**Exercise: setting the product of resistivity and mean free path of Zr2Ni (I4/mcm) by changing the pressure**

Here the task is to tune the pressure until the product of resistivity and mean free path of Zr2Ni (I4/mcm) is 11.03 ×10⁻¹⁶ Ω m², within 0.03 ×10⁻¹⁶ Ω m². The runs are done with PBEsol in VASP 6.6.1. The available runs cover 0, 1.5, 3 and 6 GPa, and no other settings.

Our first run is at 0 GPa. The result is 11.49 ×10⁻¹⁶ Ω m². With 1.5 GPa, the next run gives 11.22 ×10⁻¹⁶ Ω m². This is the only direction left, because the first run used the last setting at one end of the range and its value was too high. Fitting a straight line through the last two runs gives about 2.6 GPa for the target. The next run is therefore at 3 GPa, the nearest available setting, and gives 11.04 ×10⁻¹⁶ Ω m². The result is within the tolerance, and the search is finished after three runs.